The question is which of 12 crystals of space group P2/m has a formation energy within 0.05 eV/atom of -0.92 eV/atom. Calculations with SevenNet-l3i5 in SevenNet are made for one candidate after another. The table below gives the known mean atomic mass for every candidate.

| candidate | mean atomic mass (u) |
|---|---|
| Mn3Co2Pt5 | 125.81 |
| Al2RhRu | 64.49 |
| TaNbMo2 | 116.44 |
| HfCu4SnO8 | 48.53 |
| ZrCrAgTe4 | 108.78 |
| ZrCrAgSe4 | 81.00 |
| ZrCrAgS4 | 54.19 |
| TaNbO5 | 50.55 |
| NbWMo2 | 117.16 |
| ZnHgPb6Te8 | 158.12 |
| Zn4GaCuO6 | 40.90 |
| Fe2NiRu | 67.86 |

Among crystals of space group P2/m, a higher mean atomic mass mostly goes with a higher formation energy, as earlier results show. The search uses this to choose the next candidate.

The first calculation is for Zn4GaCuO6. It yields a formation energy of -1.18 eV/atom. Since the result is too low, ZrCrAgS4 is chosen next for its higher mean atomic mass of 54.19 u. It yields -0.90 eV/atom. The target was -0.92 eV/atom, and this result lies within the tolerance. This crystal is therefore the one that was sought.